Calculations with SevenNet-0 in SevenNet 0.13.0 are used to track down the share of Mg replaced by Li at which the density of BaCaMg2Zn2 (Amm2) comes to 3.47 g/cm³, allowing a margin of 0.01 g/cm³. Because runs can only be performed at 0, 25, 50, 75 and 100 %, the question comes down to choosing among these settings.

At 50 %, the opening run comes out at 3.54 g/cm³. That is too high, but a single run does not reveal which way to go, so a second run follows at 0 %. It gives 3.65 g/cm³. A linear estimate from the last two runs points to roughly 82 %, so the next run uses the nearest available setting, 75 %, and yields 3.47 g/cm³. That falls inside the tolerance, which brings the search to a close.